Search over strain along [11-20] under uniaxial stress for a target density in Zr4Nb2C3N3 (P-3m1)

Goal: find the strain along [11-20] under uniaxial stress at which the density of Zr4Nb2C3N3 (P-3m1) reaches 7.366 g/cm³, within 0.007 g/cm³. Calculations with PBEsol in VASP are used to answer this. Of all possible settings, only 0, +1.2, +2.4 and +3.6 % can be used in a run.

The search starts at 0 %, which gives 7.411 g/cm³. Result too high at this point. It is known that stretching a crystal usually lowers its density. Following that, +1.2 % was tried and gave 7.366 g/cm³. That is within tolerance, so the search stops here.